# Finding the biaxial strain in the (001) plane that gives VGa (Cmcm) a chosen in-plane stress

The question here is at which biaxial strain in the (001) plane the in-plane stress of VGa (Cmcm) reaches -3.875 GPa, to within 0.300 GPa. We answer it with r2SCAN calculations in the unnamed plane-wave code. The set of possible runs is fixed: -1.5, -0.75, +0.75 and +1.5 %.

The search begins with a run at +0.75 %, giving 1.574 GPa. The current value is too high. It is known that more stretching needs more tensile stress, so -1.5 % is the sensible next step. The run at -1.5 % gives -3.723 GPa. That is within the tolerance, and the search is complete.